This entry seeks a crystal with a substitution energy of -1.2 eV, within 0.1 eV, among 14 bismuth-doped crystals. Each candidate is calculated in turn with PBEsol, using GPAW.

The change in volume per atom of each candidate is known from earlier calculations and is listed below.

```
candidate    crystal structure                                                              defect  change in volume (%)
Sn2TeS                    R-3m                                          Bi-doped, cell of 28 atoms                 0.427
Ga3CuAs2Te2              P-4m2                                          Bi-doped, cell of 32 atoms                 1.993
YZrHCl                     R3m                                          Bi-doped, cell of 28 atoms                -0.562
ZrO2                      Ccce   Bi-doped, +2% biaxial strain in the (110) plane, cell of 24 atoms                 1.303
Ge4Te2SeS                   Pm                                          Bi-doped, cell of 32 atoms                 0.887
GePb                      P3m1                                          Bi-doped, cell of 24 atoms                -0.263
NbGeSb                  P4/nmm                                          Bi-doped, cell of 24 atoms                 0.830
Cd2SeS                     R3m  Bi-doped, −3% biaxial strain in the (0001) plane, cell of 28 atoms                 2.501
GaAs               zinc blende                                          Bi-doped, cell of 32 atoms                 2.011
SiSn                      P3m1                                          Bi-doped, cell of 24 atoms                 1.025
ScTaGe2Te2                P4mm                                          Bi-doped, cell of 24 atoms                 2.872
CdAs2                   I4_122                                          Bi-doped, cell of 24 atoms                 1.851
Si2Sn                    I-4m2                                          Bi-doped, cell of 30 atoms                 0.735
GaAlSb2                  P-4m2                                          Bi-doped, cell of 32 atoms                 0.594
```

Earlier results for bismuth-doped crystals show that those with a larger change in volume per atom mostly have a higher substitution energy. This guides the choice of candidate.

The first candidate is Bi-doped ZrO2, with a substitution energy of 7.9 eV. The result exceeds the target. The next candidate is therefore Bi-doped YZrHCl, whose change in volume per atom is smaller at -0.562 %, and it yields -1.1 eV. With the target of -1.2 eV met within the tolerance, the search ends here, after two runs, with this crystal.